Here I determine, with PET-OMat-S calculations in UPET 0.3.1, the biaxial strain in the (010) plane at which Sc2GaInCd2O8 (C2/m) has a volume per atom of 13.021 Å³ within 0.020 Å³. The available settings are -3, -2, -1 and 0 %, and I have no runs between them.

I start at 0 %, which gives 13.336 Å³. So far the result is too high, and stretching a crystal usually gives it more volume. I therefore tried -1 % next and got 13.179 Å³.

A linear estimate gives about -2.0 %. The nearest setting to that is -2 %, where the result is 13.030 Å³. This is within the tolerance, so I stopped after three runs.